Matching a target defect formation energy within tin vacancies in crystals that contain oxygen

This brief looks among 11 tin vacancies in crystals that contain oxygen for one with a defect formation energy of 11.53 eV, with a tolerance of 0.20 eV. Runs use SevenNet-0 in SevenNet, one candidate at a time. Earlier calculations give the maximum shift of a host atom of each candidate:

| candidate | crystal structure | defect | max. shift of a host atom (Å) |
|---|---|---|---|
| SnSiO4 | I4_1/amd | Sn vacancy, cell of 35 atoms | 0.1 |
| SnO2 | P4_2/mnm | Sn vacancy, cell of 23 atoms | 0.1 |
| Sn2SO3 | R-3m | Sn vacancy (6-fold site), cell of 23 atoms | 0.4 |
| SiGeSn2O8 | Cmm2 | Sn vacancy (site 1 of 2), cell of 23 atoms | 0.1 |
| K2SnO3 | Pnma | Sn vacancy, cell of 23 atoms | 1.8 |
| SrSnO3 | Imma | Sn vacancy, cell of 29 atoms | 0.3 |
| GeSnO4 | P2/c | Sn vacancy, cell of 23 atoms | 0.2 |
| SnO | – | Sn vacancy, sheet, cell of 35 atoms | 0.3 |
| MgZnSn2O6 | R3 | Sn vacancy (site 1 of 2), cell of 39 atoms | 0.3 |
| HfSn3O8 | Pmmm | Sn vacancy (site 1 of 3), cell of 23 atoms | 0.1 |
| GeSn3O8 | Pmmm | Sn vacancy (site 3 of 3), cell of 23 atoms | 0.0 |

Within tin vacancies in crystals that contain oxygen, earlier results link a larger maximum shift of a host atom to a lower defect formation energy in most cases. I let this steer the search. The first candidate is the Sn vacancy in SnO, and its defect formation energy comes out as -1.01 eV. Since the value falls short, I move to a smaller maximum shift of a host atom and choose the Sn vacancy in SnSiO4 (0.1 Å). The result is 11.04 eV. That is too low, so I turn to a crystal with a smaller maximum shift of a host atom: the Sn vacancy in GeSn3O8, at 0.0 Å. It gives 11.65 eV. That puts it within the tolerance of the target, so this is the crystal sought, found after three runs.